Which of 9 sheets that contain carbon has an electron affinity of 1.196 eV, within 0.100 eV? I calculate the electron affinity one candidate at a time with PBE+D3(BJ) in VASP.

I start from the band gaps of the candidates, which earlier calculations provide:

```
candidate          form  band gap (eV)
Ge3SnC4    single layer            1.9
GeSn3C4    single layer            1.1
HC             4 layers            3.6
Ti2CO2         3 layers            0.9
GeSnC2     single layer            1.5
GeC        single layer            2.1
MnC2O6     single layer            1.7
SnC        single layer            0.9
Ge2CO2         5 layers            1.5
```

Guide for the choice: in earlier results for sheets that contain carbon, crystals with a larger band gap have mostly had a smaller electron affinity.

I start with Ti2CO2, which gives 5.762 eV. Too high. I pick HC, with a larger band gap of 3.6 eV, and get 1.174 eV. This is the crystal I was looking for, so the search ends here.